Which biaxial strain in the (0001) plane gives GaN (wurtzite) a density of 6.05 g/cm³, within 0.01 g/cm³? We answer this with PBEsol calculations in VASP. Runs are available at 0, +0.8, +1.6 and +2.4 % and at no other setting, so the answer must be one of these.

A first calculation at 0 % gives 6.12 g/cm³. The value so far is too high. Since stretching a crystal usually lowers its density, we move to +1.6 %, which gives 5.97 g/cm³.

The last two runs, joined by a straight line, put the target at about +0.75 %. We take +0.8 % as the nearest setting and find 6.05 g/cm³. This is within the tolerance, so the search stops here.